Wanted is the biaxial strain in the (001) plane at which the density of Fe8Co7Ni (P4/mmm) comes to 8.400 g/cm³, give or take 0.006 g/cm³. The answer comes from calculations with EAM in LAMMPS. Runs are possible only at -3, -2, -1 and 0 %.

The search starts at 0 %. The result is 8.363 g/cm³.
So far the value is too low. It is known that stretching a crystal usually lowers its density. This points to -2 % as the next setting. The result is 8.442 g/cm³.
A linear estimate from the last two runs puts the target at about -0.9 %. The closest setting on offer is -1 %. It gives 8.402 g/cm³.
The target is met at -1 %, with 8.402 g/cm³. That took three runs.

The following table gives all runs in sequence.

\begin{tabular}{lr}
\hline
strain (\%) & density (g/cm³) \\
\hline
0 & 8.363 \\
-2 & 8.442 \\
-1 & 8.402 \\
\hline
\end{tabular}